Goal for Cd3HgPd3Sn (Pm): find the biaxial strain in the (100) plane at which its volume per atom reaches 19.064 Å³, within 0.030 Å³. We calculate this with SevenNet-l3i5 in SevenNet. The available settings are limited to -2, -1, 0, +1 and +2 %, and the answer must be sought among these.

The first run, at +2 %, gives 19.442 Å³. The value so far is too high. Since stretching a crystal usually gives it more volume, the next run uses +1 %, which gives 19.260 Å³. The linear estimate says about −0.1 %. We ran the nearest available setting, 0 %, and got 19.079 Å³. Close enough to 19.064 Å³, so we're done.